For NbO (Pm-3m), we look for the pressure that brings the mean nearest-neighbour distance to 2.0789 Å, to within 0.0008 Å, using PBEsol calculations in VASP. Runs can be done only at 0, 1.5, 3 and 6 GPa, and at no other settings.

We start at 0 GPa, which gives 2.0942 Å. 3 GPa comes next, because the value is too high and pressure usually brings the atoms closer together. This run gives 2.0864 Å. Drawing a straight line through the last two results puts the target near 5.9 GPa. We run the nearest available setting, 6 GPa, and get 2.0791 Å. That falls within tolerance, which finishes the search in three runs.